The question was which of 10 crystals that contain tantalum had a volume per atom of 11.39 Å³, within 0.30 Å³. I calculated the volume per atom for one candidate at a time with PET-OMat-S in UPET 0.3.1.

For every candidate the mean atomic mass was already available, as listed below.

```
candidate  structure  mean atomic mass (u)
Ta3VN4O4          Cm                  59.5
Ta2Nb2WB5       R-3m                  78.6
TaNbC2         P-3m1                  74.5
TaPt          P4/nmm                 188.0
TiTaO4         P-4m2                  48.8
Ta2Nb          P-3m1                 151.6
Ta4Co7Ag        C2/m                 103.7
TaCoCu          Cmcm                 101.1
TaCr2       P6_3/mmc                  95.0
TaVSe8          P422                  86.4
```

For crystals that contain tantalum, a higher mean atomic mass had mostly gone with a larger volume per atom in earlier results. I chose candidates with that in mind. The search began with Ta2Nb2WB5, for which I got 12.00 Å³. The result was above the target, so the next candidate needed a lower mean atomic mass. I chose TaNbC2 (74.5 u), which gave 11.33 Å³. With this crystal inside the tolerance, the search was complete after two runs.